The aim was to find, among 14 crystals of three elements, one whose Young's modulus is 102.0 GPa to within 10.0 GPa. I used PET-OMat-S+D3(BJ) in UPET and calculated one candidate at a time.

The following table shows, for every candidate, the mean nearest-neighbour distance known from earlier calculations.

<table>
<tr><th>candidate</th><th>mean nearest-neighbour distance (Å)</th></tr>
<tr><td>ZrSiC2 (P6_3mc)</td><td>1.98</td></tr>
<tr><td>Sr3SbCl3 (Pm-3m)</td><td>3.12</td></tr>
<tr><td>ZrGe5N8 (R-3m)</td><td>1.95</td></tr>
<tr><td>W2TeS3 (Imm2)</td><td>2.46</td></tr>
<tr><td>YSc2N3 (C2/m)</td><td>2.27</td></tr>
<tr><td>MgMnSe2 (Cm)</td><td>2.52</td></tr>
<tr><td>Ge2N2O (Cmc2_1)</td><td>1.80</td></tr>
<tr><td>TaNbBi2 (C2)</td><td>2.85</td></tr>
<tr><td>Al4AsP3 (P-43m)</td><td>2.38</td></tr>
<tr><td>Al4GaAs5 (Imm2)</td><td>2.45</td></tr>
<tr><td>Cd2PI (R3m)</td><td>2.61</td></tr>
<tr><td>InAgBr4 (P2_1/c)</td><td>2.68</td></tr>
<tr><td>In3SbAs2 (Cm)</td><td>2.68</td></tr>
<tr><td>Sc4InN5 (I4/m)</td><td>2.20</td></tr>
</table>

I relied on a trend seen in earlier results for crystals of three elements: where the mean nearest-neighbour distance is larger, the Young's modulus mostly falls. A first run for Al4AsP3 gives 114.7 GPa. The result lies above the target, so the next candidate was Al4GaAs5, with a larger mean nearest-neighbour distance of 2.45 Å. Its result is 100.7 GPa. I therefore take this crystal as the answer to the search, after two runs in total.